This section searches 8 crystals of space group P2/m that contain germanium for a maximum zone-centre phonon frequency without LO shift of 378.0 cm⁻¹ within 9.0 cm⁻¹. Each candidate is calculated in turn with PET-OMat-S in UPET. The table below collects the bulk modulus of every candidate from earlier calculations.

```
candidate  bulk modulus (GPa)
Ge3SeS2                 60.52
Hf4Si3Ge               118.10
Ge4Te2SeS               49.25
Ti4Si3Ge               122.11
Zr4Si3Ge               102.96
GeBiSbTe4               34.38
W2Si3Ge                201.32
Ge3C                    69.17
```

Among crystals of space group P2/m that contain germanium, a higher bulk modulus mostly goes with a higher maximum zone-centre phonon frequency without LO shift, according to earlier results. The search uses this to pick the next candidate.

For the first candidate, Ge4Te2SeS, the calculation yields 172.4 cm⁻¹.

To bring the result up, we take a crystal with a higher bulk modulus, namely Zr4Si3Ge at 102.96 GPa. Its result is 355.0 cm⁻¹.

The last two results, joined by a straight line, point to a bulk modulus of about 109.73 GPa. Among the candidates left, Hf4Si3Ge with 118.10 GPa is nearest, and its result is 354.2 cm⁻¹.

For Hf4Si3Ge, the result departs from the target despite the rule of thumb. The bulk modulus alone does not determine the outcome. To bring the result up, we take a crystal with a higher bulk modulus, namely Ti4Si3Ge at 122.11 GPa. Its result is 373.2 cm⁻¹.

The value lies within the tolerance, so this is the crystal in question and no further candidates need checking.